### Finding the biaxial strain in the (0001) plane that gives NbWTe2Se2 (P3m1) its target mean nearest-neighbour distance

The question for NbWTe2Se2 (P3m1) is at which biaxial strain in the (0001) plane its mean nearest-neighbour distance reaches 2.654 Å, within 0.002 Å. We answer it with rev-vdW-DF2 calculations in VASP. We can run the calculations at -3, -1.5, 0, +1.5 and +3 % and at no other settings.

At -3 %, the first result is 2.627 Å. So far the result is too low. We know that stretching a crystal usually moves its atoms apart, so that points to 0 % as the next setting. It gives 2.644 Å. A linear estimate from the last two points puts the target near +1.8 %, so we run the closest setting, +1.5 %, and get 2.653 Å. Close enough to the target of 2.654 Å, so we are done after three runs.